The task is to find the biaxial strain in its plane at which MoSeS (single layer) has a maximum zone-centre phonon frequency without LO shift of 432 cm⁻¹, within 1 cm⁻¹. The runs use r2SCAN in VASP. The setting must be one of -2, -1, 0, +1 and +2 %, as no other runs are possible.

A first calculation at -1 % yields 429 cm⁻¹. That is too low, and one run alone does not show which way to go, so a second run is made at +1 %. It gives 423 cm⁻¹.

Next comes -2 %, the available setting nearest to -2.0 %, where a straight line through the last two runs reaches the target. It gives 433 cm⁻¹. Since this lies within the tolerance of the target value, no further runs are needed.